The task is to find, among 10 crystals that contain cadmium, a crystal with a band gap of 1.0 eV, give or take 0.1 eV. Calculations with PBE+D3(BJ), carried out in Quantum ESPRESSO 7.5, are made for one candidate after another. Before these calculations, the crystal structures had been relaxed with a different method, namely PBE. We already have the mean atomic mass for all candidates, and it is listed below.

```
candidate,structure,mean atomic mass (u)
CdO,wurtzite,64
AlInCdO4,R3m,45
ZnCd3Te2Se2,P3m1,102
BeCdSeS,P3m1,58
Cd4TeS3,Amm2,84
Mg3Zn4CdO8,Pm,36
Mg3CdSeS3,Amm2,45
Mg3Zn2Cd3Se3S5,Cm,59
CdO,rock salt,64
CdTe,NiAs type,120
```

Earlier results for crystals that contain cadmium show that those with a higher mean atomic mass mostly have a smaller band gap. This trend guides the choice of which candidate to try next.

We start with Mg3Zn4CdO8, for which the calculation gives 1.3 eV.

That result is too high, so a crystal with a higher mean atomic mass comes next: AlInCdO4, whose mean atomic mass is 45 u. It gives 0.9 eV.

This is within the tolerance around the target of 1.0 eV, so the crystal sought has been found.